## Which of the crystals of space group Pm meets the mean nearest-neighbour distance requirement

This memo describes a search among 9 crystals of space group Pm for a crystal whose mean nearest-neighbour distance is 2.463 Å, within 0.020 Å. Each candidate is calculated in turn with PET-MAD-S 1.6 in UPET 0.3.1. The following table gives the mean atomic mass of every candidate. These values are known beforehand.

| candidate | mean atomic mass (u) |
|---|---|
| Si5GeP8 | 33 |
| Nb3GeSnC3 | 63 |
| AlInSbAs | 85 |
| SiGe6Sn | 73 |
| AlGa3In4SbN7 | 57 |
| AlGa5As3P2N | 56 |
| Si5Ge5SnC | 53 |
| ZrTiPt2Si4 | 80 |
| Al5Ga2InSb2As6 | 68 |

Since earlier results for crystals of space group Pm mostly pair a higher mean atomic mass with a larger mean nearest-neighbour distance, the mean atomic mass of each candidate serves as a guide to its mean nearest-neighbour distance. We start with AlInSbAs, which gives 2.577 Å. Since the value is too high, the next choice is SiGe6Sn, with a lower mean atomic mass of 73 u. The result is 2.469 Å. The result lies within the tolerance, which makes this the crystal the search set out to find.